We look for the strain along [010] under uniaxial stress that brings the mean nearest-neighbour distance of NbPF (Cmmm) to 2.2557 Å (tolerance 0.0010 Å), using PBEsol in Quantum ESPRESSO. Runs are possible only at -3.6, -2.4, -1.2 and 0 %.

The first try uses 0 % and yields 2.2706 Å. With the value too high, the search turns to -1.2 %, because stretching a crystal usually moves its atoms apart. The run gives 2.2633 Å. A straight line through the last two results puts the target at roughly -2.4 %. At -2.4 %, the nearest setting available, the value is 2.2557 Å. This meets the target of 2.2557 Å within the tolerance, and the search stops.

All runs described above appear here in the order of their execution.

| strain (%) | mean nearest-neighbour distance (Å) |
|---|---|
| 0 | 2.2706 |
| -1.2 | 2.2633 |
| -2.4 | 2.2557 |